Search over share of Ni replaced by Cu for NiO (rock salt): the lattice parameter a should come to 4.2188 Å within 0.0010 Å. Calculations: PBE, VASP. Runs are limited to 0, 6.25, 12.5 and 25 %.

At 0 % the calculation gives 4.2130 Å. With the first run at one end of the range and its value too low, there is only one direction left to search. 12.5 % comes next and yields 4.2156 Å.

A straight line through the last two runs reaches the target at about 27.9 %. Nearest available setting: 25 %, giving 4.2227 Å. No setting meets the tolerance. The target of 4.2188 Å lies between the results for 12.5 % and 25 %, two neighbouring settings, but neither is close enough. The closer one is 12.5 %, at 4.2156 Å. A straight line between the two results reaches 4.2188 Å at about 18.1 %.